## Finding the strain along [100] under uniaxial stress that gives Co3C (Pnma) a chosen density

For Co3C (Pnma), we look for the strain along [100] under uniaxial stress at which the density equals 8.818 g/cm³ within 0.007 g/cm³. Each run uses MACE-MPA-0 in MACE. The setting must come from the list -3.6, -2.4, -1.2 and 0 %, as these are the only values at which a run is possible.

The first run, at −1.2 %, gives 8.841 g/cm³. So far the value is too high. Given that stretching a crystal usually lowers its density, the search turns to 0 %, where the calculation yields 8.805 g/cm³. Between the neighbouring settings −1.2 % and 0 % the result passes the target of 8.818 g/cm³, but neither of them lands within the tolerance. The nearest result belongs to 0 % and equals 8.805 g/cm³. A straight line through both results meets the target at roughly −0.4 %.